Task: find which of 11 crystals with the rock-salt structure has a minimum direct gap of 0.790 eV, within 0.100 eV. The minimum direct gap is calculated for one candidate at a time with LDA in Elk. Relaxation of the structures had been done separately with PBE.

Values of mean atomic mass, available for all candidates, are given in the following table.

| candidate | mean atomic mass (u) |
|---|---|
| TlI | 166 |
| CsBr | 106 |
| PbTe | 167 |
| CaO | 28 |
| TlCl | 120 |
| MgS | 28 |
| KBr | 60 |
| SrO | 52 |
| CaS | 36 |
| PbSe | 143 |
| TlBr | 142 |

In earlier results for crystals with the rock-salt structure, mean atomic masses and minimum direct gaps mostly moved in opposite directions: a higher mean atomic mass, a smaller minimum direct gap. This trend guides the selection here.

CsBr is calculated first and gives 3.875 eV. Too high. Moving to a higher mean atomic mass, TlI (166 u) is calculated and yields 2.012 eV. Above target. The next candidate, PbTe, has a higher mean atomic mass of 167 u and returns 0.743 eV. This is the crystal that was looked for, and the search ends.